Our goal is a minimum direct gap of 5.70 eV for NaF (rock salt), within 0.01 eV, and the setting we can change is the thickness of a film with (001) faces. We find it by running PBE calculations in FLEUR. It helps to know from the start that runs are possible only at 4.7, 7, 9.4 and 11.7 Å and at no setting in between.

Our first calculation is at 7 Å, and the result is 5.65 eV. So far the value is too low. To learn which way to move, we need a second point, and we take it at 11.7 Å. The result is 5.74 eV. The results at 7 Å and 11.7 Å lie on either side of the target. A setting between them, 9.4 Å, is the natural next choice. It gives 5.71 eV. Because this is within the tolerance, the search is finished after three runs.